The question was at which biaxial strain in the (0001) plane the strain normal to the plane of VMoN2 (P-3m1) comes to -1.4 %, within 0.1 %. I answered it by calculations with WC in Quantum ESPRESSO 7.5. Only the settings -3, -1.5, +1.5 and +3 % can be run, and no values in between.

The first run, at -3 %, gave 1.5 %. With the result too high, I relied on the fact that a crystal that is stretched in a plane usually gets thinner across it. That points towards +1.5 %, which gave -0.7 %.

A linear estimate based on the last two runs gives about +2.9 %, so I took the nearest available setting, +3 %. It gave -1.4 %. With this result the target is met within the tolerance, after three runs.

All runs referred to so far appear in the table below, in the sequence in which they were performed.

```
strain (%)  normal strain (%)
-3                        1.5
1.5                      -0.7
3                        -1.4
```